Here 8 crystals of space group P4mm are searched for an elastic constant C44 of 13.0 GPa, within 0.7 GPa, with one candidate at a time calculated by PBE+D3(BJ) in VASP. Listed below is the formation energy of each candidate, taken from earlier calculations.

```
candidate  formation energy (eV/atom)
Fe2PBr                          -0.07
LuScI2O2                        -2.83
Ca2H2BrCl                       -1.58
TlSbO2                          -1.07
Cu2ICl                          -0.31
Bi2IBrO2                        -1.25
LuScBr2O2                       -3.00
MgPbO2                          -1.69
```

Since earlier results for crystals of space group P4mm show a higher formation energy mostly going with a higher elastic constant C44, the candidates are chosen accordingly.

First comes LuScI2O2, with an elastic constant C44 of 10.3 GPa. Next, because the value is too low, comes MgPbO2, whose formation energy of -1.69 eV/atom is higher. Its result is 3.9 GPa. Contrary to the rule of thumb, MgPbO2 moved the result away from the target. The formation energy therefore does not decide everything, and the search continues. With the result below the target, Cu2ICl is chosen for its higher formation energy of -0.31 eV/atom. It gives 12.9 GPa. Since this is within the tolerance of the target value, this crystal is the one that was looked for, found after three runs.